## Locating the strain along [001] under uniaxial stress at which Ti3IrSi4 (Pm) attains a prescribed volume per atom

The question here is at which strain along [001] under uniaxial stress the volume per atom of Ti3IrSi4 (Pm) reaches 14.43 Å³, within 0.01 Å³, and calculations with PET-OMat-S in UPET 0.3.1 are used to answer it. At our disposal are runs at the settings -3, -2, -1 and 0 % and at no others, and it is within this set that the answer has to be found.

A first calculation at -3 % yields 14.38 Å³. It is known that stretching a crystal usually gives it more volume. With the current value too low, this fixes the side on which the search must continue, and the run with -2 % returned 14.43 Å³. The result falls within the tolerance of the target, and the search is complete after two runs.